Share of As replaced by P as a control parameter for the volume per atom of InAs (zinc blende)

It is to be determined at which share of As replaced by P the volume per atom of InAs (zinc blende) reaches 26.085 Å³, within 0.100 Å³. This is answered by calculations with PBEsol in the unnamed plane-wave code. Calculations can be performed only at 0, 25, 50, 75 and 100 %.

At 0 %, a value of 28.215 Å³ is obtained in the first run. With the first run made at a limit of the range and its value too high, settings on only one side are left for consideration. 50 % is selected next. The result is 26.744 Å³.

A straight line through the last two runs reaches the target at about 72 %. The nearest available setting, 75 %, is used next and gives 26.047 Å³. This is within the tolerance around the target of 26.085 Å³, and the search is ended after three runs.